# Finding the strain along [1-100] under uniaxial stress that gives BN (wurtzite) the wanted volume per atom

Question: which strain along [1-100] under uniaxial stress brings the volume per atom of BN (wurtzite) to 5.99 Å³, within 0.01 Å³? We use PBEsol calculations in SIESTA 5.4.2 to find out. You can run the calculation at -1, 0, +1 and +2 %, but at no other setting.

First we calculate at 0 %. This gives 5.94 Å³. So far the result is too low. We use a known fact here: stretching a crystal usually gives it more volume. This points to +2 %, which gives 6.04 Å³. We draw a straight line through the last two results. It meets the target at about +1.0 %. We run at +1 %, the closest setting we have, and get 5.99 Å³. The run at +1 % gives 5.99 Å³. This is within the tolerance, so the search ends after three runs.